Among 12 crystals that contain titanium, one with a Young's modulus of 442.0 GPa, within 10.0 GPa, is sought. Calculations with PBEsol in the unnamed plane-wave code are run one candidate at a time.

We start from known values of the formation energy. Earlier calculations give them for all candidates, as listed below.

```
candidate,structure,formation energy (eV/atom)
TiRu,CsCl type,-0.7548
Ti2VGe6,C222,-0.4367
Sc3TiN4,Pm-3m,-2.0268
TiB,I4_1/amd,-0.8651
HfTiC2,P4/nmm,-0.9112
ZrTiC2,P-3m1,-0.8682
TiPt3,Cu3Au type,-0.8853
TiAl2Rh,P3m1,-0.3842
TiAgRhRu,F-43m,-0.0687
Ba2TiMoO6,Fm-3m,-2.8749
Ti3Co4Pt,R-3m,-0.4849
Ba2TiSnO6,Amm2,-2.7649
```

For crystals that contain titanium, earlier results link the formation energy and the Young's modulus. A higher formation energy mostly means a lower Young's modulus. The choice of candidates follows this rule. The search begins with Ti2VGe6. Its Young's modulus is 252.0 GPa. The result is below the target. The next choice is Sc3TiN4, with a lower formation energy of -2.0268 eV/atom. It gives 437.8 GPa. The value fits the target within the tolerance. The search ends after two runs.